Calculations with PBE in VASP 6.6.1 are used to find the biaxial strain in the (001) plane at which the mean nearest-neighbour distance of TaRu (P4/mmm) is 2.7627 Å, within 0.0008 Å. Within the present scheme, calculations are possible exclusively at -2, -1, 0, +1 and +2 %.

Starting at -1 %, the calculation returns 2.7543 Å. The current value is too low. It is known that stretching a crystal usually moves its atoms apart. The search therefore moves to 0 %, which yields 2.7571 Å. A linear estimate from the last two runs gives about +2.0 %. Since +2 % is the nearest available setting, it is used next, yielding 2.7658 Å. The straight line through the two most recent results meets the target at roughly +1.3 %. At +1 %, the nearest setting that can be used, the calculation gives 2.7623 Å. The target, 2.7627 Å, is thus reached within the tolerance after four runs.